### Matching a target density within crystals that contain hydrogen

Problem: which of 13 crystals that contain hydrogen has a density of 5.444 g/cm³, within 0.100 g/cm³? The density is calculated with rev-vdW-DF2 in CP2K, one candidate at a time.

Each candidate's mean atomic mass is listed here:

```
candidate        mean atomic mass (u)
CaYH2N (P-6m2)                  29.00
PbH3F (Pnma)                    45.84
Na4HF3 (Pm-3m)                  18.75
BaGeH4 (P4/nmm)                 35.67
SnH (P4_2/mmc)                  59.86
NaInH4 (R-3m)                   23.64
LaH2 (fluorite)                 46.98
CsH (rock salt)                 66.96
Li2HCl (R-3m)                   12.58
SrAlSiH (P3m1)                  35.92
SiTeH2 (P4/mmm)                 39.43
KH (rock salt)                  20.05
CaLuH2N (P-6m2)                 46.21
```

Earlier results for crystals that contain hydrogen show that those with a higher mean atomic mass mostly have a higher density. This guides the choice of the next candidate.

First comes LaH2. Its density is 5.213 g/cm³. That is too low, so a crystal with a higher mean atomic mass comes next: SnH, with a mean atomic mass of 59.86 u. It gives 5.484 g/cm³. That matches the target of 5.444 g/cm³, and the search stops after two runs.